I wanted to know at which pressure the lattice parameter c of AsOF (Cc) would come to 4.498 Å, within 0.010 Å. This was worked out with HSE06+D3 calculations in VASP 6.6.1. Runs were possible only at the settings 0, 2, 4 and 8 GPa, so the calculations were limited to these values.

The first run, at 0 GPa, gave 4.590 Å. At this point the value was too high. From physics, pressure usually shortens the lattice parameters. Following this, 4 GPa was run next and gave 4.428 Å. A linear estimate based on the last two runs gave about 2.3 GPa. The run at the nearest available setting, 2 GPa, gave 4.495 Å. Since this lay within the tolerance, no further runs were needed, and three runs had been made in total.

All the runs described above are listed in the table below, in the order in which they were carried out.

| pressure (GPa) | c (Å) |
|---|---|
| 0 | 4.590 |
| 4 | 4.428 |
| 2 | 4.495 |